Biaxial strain in the (001) plane required for a given band gap of CaTe (rock salt)

This section determines the biaxial strain in the (001) plane for which the band gap of CaTe (rock salt) is 2.674 eV within 0.010 eV. All runs use G0W0@PBE in VASP. The calculations used crystal structures relaxed with PBEsol. Runs are available at -3.6, -2.4, -1.2 and 0 % and at no intermediate or further settings.

The first run, at 0 %, gives 2.765 eV. With the first run at the edge of the range giving too high a value, the search could only move in one direction. -1.2 % was therefore used next and gave 2.675 eV. This meets the target within the tolerance. The search stops here, with two runs made in total.